### Control of mean nearest-neighbour distance in NiPd2PtGe4 (Pm) by biaxial strain in the (001) plane

Using UPET 0.3.1 at the PET-OMat-S level, we search for the biaxial strain in the (001) plane at which NiPd2PtGe4 (Pm) attains a mean nearest-neighbour distance of 2.469 Å, to within 0.001 Å. The settings considered here are limited to -2.25, -1.5, -0.75 and 0 %.

The first calculation, at 0 %, gives 2.473 Å.

The present value is too high. Because stretching a crystal usually moves its atoms apart, the appropriate next setting is -0.75 %, and this yields 2.469 Å.

As this matches 2.469 Å within the tolerance, the procedure is complete after two runs.